## Finding the biaxial strain in the (11-20) plane that gives La2O3 (P-3m1) a chosen density

At what biaxial strain in the (11-20) plane does the density of La2O3 (P-3m1) reach 6.65 g/cm³, within 0.01 g/cm³? Calculations with MACE-MPA-0 in MACE answer this. Runs are possible only at -4.5, -3, -1.5 and 0 %.

Start at 0 %. This gives 6.55 g/cm³. Current value: too low. Because stretching a crystal usually lowers its density, we move to -1.5 %. Result: 6.65 g/cm³. The target is 6.65 g/cm³, and this result lies within the tolerance. We stop here.